## Selecting from crystals of space group Immm by maximum zone-centre phonon frequency without LO shift

The aim is to find, among 11 crystals of space group Immm, a crystal whose maximum zone-centre phonon frequency without LO shift is 926.4 cm⁻¹ to within 20.0 cm⁻¹. Candidates are calculated one after another using MACE-MPA-0+D3(BJ) in MACE 0.3.16.

The bulk modulus of each candidate is known from earlier calculations and is listed below.

```
candidate  bulk modulus (GPa)
Li2AgCl3                   42
YSc2N3                    185
SrCd2O3                    96
Si3SnO8                   262
YAl4N5                    225
SrCa2O3                    88
Mg2SnTe3                   46
SrZn2O3                   127
BaSr4O5                    87
YSc2In2N5                 184
YIn4N5                    171
```

Among crystals of space group Immm, a higher bulk modulus has in earlier results mostly gone together with a higher maximum zone-centre phonon frequency without LO shift. The search makes use of this tendency. The search starts with SrCa2O3, and the result is 524.3 cm⁻¹. Being too low, the last result points to a higher bulk modulus. YAl4N5, with 225 GPa, is calculated next and gives 767.6 cm⁻¹. The last value being too low, Si3SnO8 follows, with a higher bulk modulus of 262 GPa. It returns 932.5 cm⁻¹. This crystal therefore meets the requirement, and the search concludes after three runs.